Determination of the biaxial strain in the (110) plane required for a target mean nearest-neighbour distance in Ca2SiO4 (I4/mmm)

The aim was to identify the biaxial strain in the (110) plane at which Ca2SiO4 (I4/mmm) has a mean nearest-neighbour distance of 1.93 Å, within 0.01 Å. To this end, vdW-DF-cx calculations were carried out with SIESTA. No runs are possible at settings other than -1, 0, +1 and +2 %.

A value of 1.98 Å resulted from the initial run at +2 %. The value obtained so far was too high. Since stretching a crystal usually moves its atoms apart, the search moved to +1 %, which gave 1.96 Å. Since the previous change was insufficient though correct in direction, the next run was made further on, at -1 %, yielding 1.93 Å. Agreement within the tolerance was thereby reached after three runs, and the search was ended.

A complete list of the runs, given in the order of execution, is provided in the table below.

```
strain (%)  mean nearest-neighbour distance (Å)
2                                          1.98
1                                          1.96
-1                                         1.93
```